Sought: the pressure that brings the lattice parameter c of Ni7Si2Ge2 (P3m1) to 9.779 Å, within 0.009 Å. Each run uses PET-OMat-S in UPET 0.3.1. Runs are restricted to 0, 2, 4, 6 and 8 GPa, and the search is confined to these settings.

A first run at 0 GPa yields 9.957 Å.

It is known that pressure usually shortens the lattice parameters. Because the current value is too high, the next run used 4 GPa and obtained 9.858 Å.

The last two runs, joined by a straight line, point to about 7.2 GPa. At 8 GPa, the nearest available setting, the result is 9.773 Å.

This is within the tolerance. The search is complete after three runs.